For Ga2FeMoGe2 (P-4m2), the strain along [100] under uniaxial stress is varied until the transverse strain equals -0.3 % within 0.1 %. Each run is an LDA calculation in VASP 6.6.1. The accessible settings are limited to -1.6, -0.8, +0.8 and +1.6 %.

The first run, at -0.8 %, gives 0.3 %.

Status: too high. Because a crystal that is stretched in one direction usually shrinks across it, the search moves to +0.8 %, which yields -0.3 %.

The result meets the target of -0.3 % within tolerance. The search ends after two runs.